This protocol describes a search for the share of B replaced by Al at which the volume per atom of GaBP2 (R3m) equals 16.14 Å³ within 0.20 Å³. All runs use PBE in VASP. For this question, only the settings 0, 33.3, 66.7 and 100 % are open to us in the runs.

The starting point is 66.7 %, with a result of 19.07 Å³. The value is above the target. A single run does not show the direction, so we try 33.3 % next and obtain 17.47 Å³. A straight line through the last two runs reaches the target at about 6 %. The nearest available setting is 0 %, which gives 16.09 Å³. Since this value is within the tolerance, we stop here, after three runs.

All of the runs discussed so far are gathered below, in the order in which they were made.

```
share replaced (%)  volume per atom (Å³)
66.7                               19.07
33.3                               17.47
0                                  16.09
```